A search among crystals of space group P-3m1 for a chosen elastic constant C11

Among 14 crystals of space group P-3m1, I wanted to find one with an elastic constant C11 of 110.8 GPa, allowing 5.0 GPa. Rather than calculating all of them, I computed the elastic constant C11 with rev-vdW-DF2 in VASP for one candidate after another.

The following table summarises the mean nearest-neighbour distance of each candidate, taken from calculations carried out earlier.

| candidate | mean nearest-neighbour distance (Å) |
|---|---|
| ZrSeS | 2.61 |
| Zr2SeS3 | 2.59 |
| HC | 1.12 |
| Mg2In2Te2S3 | 2.58 |
| SnSeS | 2.65 |
| GeH | 1.55 |
| Mg3ZnI8 | 2.90 |
| MgZn3I8 | 2.87 |
| Zn3H4O5 | 1.36 |
| SiH | 1.50 |
| TaPtSe4 | 2.57 |
| Mg2Ga2Te2S3 | 2.45 |
| HfSnSe2S2 | 2.64 |
| NiH2O2 | 1.20 |

Among crystals of space group P-3m1, a larger mean nearest-neighbour distance has mostly gone together with a lower elastic constant C11 in earlier results, and I let this guide my choice.

A first calculation, for Mg2In2Te2S3, gives 68.2 GPa. Since the value falls short of the target, the next candidate should have a smaller mean nearest-neighbour distance. I chose Mg2Ga2Te2S3 (2.45 Å) and obtained 87.4 GPa. As the value is too low, I went on to GeH, whose mean nearest-neighbour distance of 1.55 Å is smaller. The calculation gives 95.3 GPa. This is too low, so I turned to a crystal with a smaller mean nearest-neighbour distance: SiH, whose mean nearest-neighbour distance is 1.50 Å. It gives 115.3 GPa. This is the crystal I was looking for, so the search ends here, after four runs.